The question was at which biaxial strain in the (0001) plane the density of SiGe9 (R3m) reaches 4.861 g/cm³, within 0.010 g/cm³. It was answered by calculations with PET-OMAD-S in UPET 0.3.1. No runs can be made at settings other than -1.2, 0, +1.2 and +2.4 %.

A first run was made at -1.2 % and gave 5.133 g/cm³.
So far the value is too high. The next setting, +1.2 %, was picked on the side indicated by the fact that stretching a crystal usually lowers its density, and it gave 4.948 g/cm³.
A straight line through the last two runs reaches the target at about +2.3 %. The nearest available setting, +2.4 %, was run next and gave 4.856 g/cm³.
With this result the target of 4.861 g/cm³ is reached within the tolerance, and the search was ended after three runs.